Finding the biaxial strain in the (001) plane at which RbMg2AsSe (I-4m2) reaches a target mean nearest-neighbour distance

At which biaxial strain in the (001) plane does the mean nearest-neighbour distance of RbMg2AsSe (I-4m2) come to 2.663 Å, within 0.001 Å? This is determined with PBEsol in Quantum ESPRESSO 7.5. Calculations are available only at -1.5, -1, -0.5 and 0 %.

The first run, at 0 %, gives 2.671 Å. The result is too high. It is known that stretching a crystal usually moves its atoms apart, which points to -0.5 %. The run at -0.5 % gives 2.666 Å. A straight line through the last two runs reaches the target at about -0.80 %. The nearest available setting, -1 %, gives 2.662 Å. The target of 2.663 Å is thus met within tolerance, after three runs.

The runs described above are summarized in the following table, in order of execution.

```
strain (%)  mean nearest-neighbour distance (Å)
0                                         2.671
-0.5                                      2.666
-1                                        2.662
```